The aim is to find the pressure that brings the lattice parameter a of GaInN2 (R-3m) to 3.065 Å, within 0.004 Å. Each run is a PBEsol calculation in VASP. For reference, the available settings are 0, 4, 8 and 16 GPa, and no others.

At 0 GPa, the first calculation yields 3.138 Å.

It is known that pressure usually shortens the lattice parameters. With the current value too high, the next setting to try is 4 GPa, which yields 3.118 Å.

A linear estimate from the last two runs puts the target near 14.6 GPa. The closest setting that can be used is 16 GPa, and it gives 3.066 Å.

The value is now close enough to 3.065 Å, and the search ends after three runs.